At what biaxial strain in the (001) plane does the volume per atom of Sn (diamond) come to 35.91 Å³, within 0.08 Å³? Calculations with r2SCAN in VASP answer this. Values exist only at 0, +1.5, +3 and +4.5 %, with no intermediate settings.

A first calculation at 0 % yields 35.42 Å³.

It is known that stretching a crystal usually gives it more volume. As the value obtained so far is too low, +1.5 % is chosen next and yields 35.97 Å³.

This is within the tolerance of the target, and the search ends.

Interpolation between the runs places the exact value of 35.91 Å³ at about +1.34 %.